Calculations with PBE in VASP were run on 11 crystals of space group Cm that contain phosphorus, one at a time, to find one whose density reached 4.132 g/cm³ within 0.100 g/cm³. Listed below is the mean atomic mass of each candidate, known in advance.

```
candidate  mean atomic mass (u)
Ga4As3P                      67
Al2SbP                       52
In8AsP7                      76
Ga8AsP7                      53
Ga6PN5                       43
Al8AsP7                      32
GaIn4Sb4P                   105
GaIn5As5P                    87
Ta3NbAsP3                   100
AlGa2SbP2                    58
Nb4AsP3                      67
```

For crystals of space group Cm that contain phosphorus, earlier results showed mean atomic mass and density rising together: where the mean atomic mass was higher, the density was mostly higher as well. The candidates were chosen accordingly.

The first crystal calculated was Al8AsP7, with a result of 2.488 g/cm³.

Result too low. Moved to a higher mean atomic mass with Al2SbP (52 u): 3.419 g/cm³.

Since the value was too low, the next candidate needed a higher mean atomic mass. AlGa2SbP2, at 58 u, was run and gave 4.112 g/cm³.

That matched the target of 4.132 g/cm³ within the tolerance, and the search among crystals stopped here.